# Finding the biaxial strain in the (0001) plane at which TaNbAg2O6 (R3) attains a chosen volume per atom

The aim here is to find at which biaxial strain in the (0001) plane the volume per atom of TaNbAg2O6 (R3) comes to 12.24 Å³, within 0.03 Å³. I answer this with PBEsol calculations in Quantum ESPRESSO 7.5. Calculations can be carried out only at the following settings: 0, +1.5, +3 and +4.5 %.

The initial calculation at 0 % resulted in 11.98 Å³. It is known that stretching a crystal usually gives it more volume. As my value so far was too low, I moved to +1.5 %, where the calculation gave 12.14 Å³.

A linear estimate from the last two runs places the target near +2.4 %. I therefore ran at +3 %, the closest setting available, and obtained 12.30 Å³. Neither +1.5 % nor +3 % brought the result within the tolerance, although these adjacent settings bracket the target of 12.24 Å³. The best of the two is +3 %, at 12.30 Å³. By linear interpolation, the target would be met at approximately +2.4 %.